We search 10 crystals that contain ruthenium for a mean nearest-neighbour distance of 2.59 Å, within 0.01 Å. Each candidate is calculated in turn with r2SCAN+SOC in the unnamed plane-wave code.

The mean atomic mass of each candidate is already known. It is listed below.

\begin{tabular}{lrr}
\hline
candidate & structure & mean atomic mass (u) \\
\hline
Ru4SiGe & P4/mmm & 84.17 \\
Al2Ru & Cmcm & 51.68 \\
In3Ru2Pb & Pmma & 125.63 \\
VIrRuGe & P4mm & 104.22 \\
InRuPb & Imma & 141.03 \\
AlRu5 & P-62m & 88.72 \\
VRu & CsCl type & 76.01 \\
In3Ru2Pb & Pmmm & 125.63 \\
TiAgRuW & P4mm & 110.16 \\
IrRuWMo & Pmmm & 143.27 \\
\hline
\end{tabular}

For crystals that contain ruthenium, a higher mean atomic mass mostly goes with a larger mean nearest-neighbour distance. The choice of candidate follows this.

1. A first calculation on In3Ru2Pb (Pmmm) gives 2.76 Å.
2. This is too high. A crystal with a lower mean atomic mass is next: Ru4SiGe, with 84.17 u. It gives 2.43 Å.
3. A straight line through the last two results puts the target at a mean atomic mass of about 104.27 u. Of those left, VIrRuGe is nearest, with 104.22 u. It gives 2.59 Å.

This is the crystal sought. The search ends after three runs.